A density of 9.625 g/cm³, within 0.100 g/cm³, is the target of this search among 8 crystals that contain silver. For each candidate, the density is obtained from a separate PBEsol calculation in VASP 6.6.1. The following table gives the known mean atomic mass of every candidate.

```
candidate	structure	mean atomic mass (u)
Al3AgPtRh	P4mm	81
AlGaAg2O4	C2/m	47
Cu2AgPd	P4/mmm	85
FeAg	P4/mmm	82
CeAg2Si2	I4/mmm	82
Co3Cu2AgSn2	Pmm2	81
NiAg4AuSn2	P-4m2	116
Ag3SnP7	P2_1/m	60
```

Earlier results for crystals that contain silver show that those with a higher mean atomic mass mostly have a higher density. This is used to guide the choice of candidates. The first candidate is NiAg4AuSn2, for which a density of 11.122 g/cm³ is obtained. The last result exceeds the target. A candidate with a lower mean atomic mass is therefore calculated: Cu2AgPd (85 u), which yields 10.513 g/cm³. A lower mean atomic mass is sought in the next candidate because the last result lies above the target. This leads to Al3AgPtRh, with 81 u, which gives 9.328 g/cm³. A higher mean atomic mass is sought in the next candidate because the last result lies below the target. This leads to FeAg, with 82 u, which gives 9.574 g/cm³. With this result inside the tolerance, the crystal is identified as the one sought, after four runs.